This search looks for the pressure at which the density of AlB5N6 (Cm) comes to 3.527 g/cm³, to within 0.008 g/cm³. LDA calculations, run in VASP 6.6.1. The available settings are 0, 4, 8 and 16 GPa, and no others can be run.

The first calculation, at 16 GPa, returns 3.683 g/cm³. As pressure raises the density, a value that is too high calls for a step toward 8 GPa. That run gives 3.609 g/cm³. The last two runs put the target at about -0.9 GPa on a straight line. The closest setting, 0 GPa, gives 3.530 g/cm³. This result is close enough to 3.527 g/cm³, and the search ends.